Picking out one of the crystals that contain cadmium by its effective electron mass

The question is which of 11 crystals that contain cadmium reaches an effective electron mass of 0.06 mₑ, give or take 0.01 mₑ. Each candidate gets its own PBE calculation in GPAW 26.7.0.

Earlier calculations give us the minimum direct gap for each candidate, listed here:

| candidate | structure | minimum direct gap (eV) |
|---|---|---|
| Mg3Zn4CdSe8 | Pm | 1.4 |
| ZnCd2Te2Se | P3m1 | 0.4 |
| MgZnCdTe3 | P3m1 | 0.9 |
| Y2CdP2Br2 | R3m | 0.5 |
| Zn2Cd2SeS3 | Pm | 0.9 |
| CsRbCd2F6 | Fm-3m | 3.2 |
| Cd6TeSe2S3 | P31m | 0.5 |
| Zn2CdSe2S | Cm | 1.0 |
| ZnCdF4 | I4_1/a | 3.4 |
| ZnCd3Te4 | P-43m | 0.7 |
| KScCd2F8 | Cm | 3.7 |

Looking at earlier results for crystals that contain cadmium, we see that a larger minimum direct gap usually comes with a larger effective electron mass. That tells us where to look.

1. We start with Zn2CdSe2S, and its effective electron mass comes out at 0.10 mₑ.
2. Too high. Next is ZnCd3Te4, whose minimum direct gap is smaller at 0.7 eV, and it gives 0.06 mₑ.

This one meets the target of 0.06 mₑ within the tolerance, which makes it the crystal we were after.